# Searching crystals of space group Pmm2 that contain phosphorus for a target minimum optical phonon frequency

Which of 15 crystals of space group Pmm2 that contain phosphorus has a minimum optical phonon frequency of 84.52 cm⁻¹, within 2.00 cm⁻¹? We calculated the minimum optical phonon frequency with PET-OMat-S in UPET, one candidate at a time.

The table below lists the bulk modulus of each candidate from earlier calculations.

```
candidate   bulk modulus (GPa)
Nb3VP4                  172.41
AlGa5As3P3               68.28
Al4As3P                  70.80
AlGaSbP                  58.98
Al4SbAs2P                64.75
Ga5InP6                  72.04
Al3BAsP3                 89.65
Ga3InSbP3                59.25
Mg3AsP                   47.59
In4Sb2AsP                43.03
TaWMo2P4                210.76
InBAsP                   81.02
Ga6Sb5P                  47.24
In4SbAsP2                48.17
AlTlAsP                  56.98
```

Among crystals of space group Pmm2 that contain phosphorus, a higher bulk modulus mostly goes with a higher minimum optical phonon frequency, according to earlier results. This trend guided the search.

The first candidate is Ga3InSbP3. Its minimum optical phonon frequency is 51.33 cm⁻¹. To raise the result, we chose Al3BAsP3, whose bulk modulus is higher (89.65 GPa). This gives 83.30 cm⁻¹. This is the crystal that was sought.